Finding the biaxial strain in the (001) plane that gives Ge (P4_32_12) a target mean nearest-neighbour distance

For Ge (P4_32_12), we seek the biaxial strain in the (001) plane at which the mean nearest-neighbour distance equals 2.526 Å within 0.001 Å, using MACE-MPA-0 calculations in MACE. For reference, the available settings are -0.5, 0, +0.5 and +1 %, and no others.

The first run, at 0 %, gives 2.519 Å. The value so far is too low. Since stretching a crystal usually moves its atoms apart, the next run moves to +0.5 %, which gives 2.523 Å. From the last two runs, a linear estimate gives roughly +0.87 %. The next run is at +1 %, the nearest available setting, with a result of 2.526 Å. The value is now close enough to 2.526 Å, and the search ends after three runs.

Below, the runs described in this text are set out in the order they were done.

| strain (%) | mean nearest-neighbour distance (Å) |
|---|---|
| 0 | 2.519 |
| 0.5 | 2.523 |
| 1 | 2.526 |